Runs with PET-OMat-S+D3(BJ) in UPET determine at which pressure the density of Zn2GeSnN4 (Pc) comes to 6.37 g/cm³, within 0.01 g/cm³. Runs are possible only at the following settings: 0, 2.5, 5 and 7.5 GPa.

Starting at 0 GPa gives 6.27 g/cm³.

The value so far is too low. Since pressure raises the density, the next run uses 2.5 GPa, which gives 6.37 g/cm³.

The result is within the tolerance, and the search stops.